Finding the pressure that sets the mean nearest-neighbour distance of LaS (rock salt)

Here the pressure is varied until the mean nearest-neighbour distance of LaS (rock salt) lies within 0.01 Å of 2.89 Å. Every run uses PET-OMAD-S and the program UPET. Only the settings 0, 2, 4 and 6 GPa can be computed. Intermediate values are not available.

We begin at 0 GPa and obtain 2.91 Å. Our value is too high at this stage. Since pressure usually brings the atoms closer together, the next setting to try is 4 GPa, and it gives 2.86 Å. From a linear estimate, about 1.6 GPa should hit the target. The closest available setting is 2 GPa, and its result is 2.89 Å. This is within the tolerance, so the search stops here.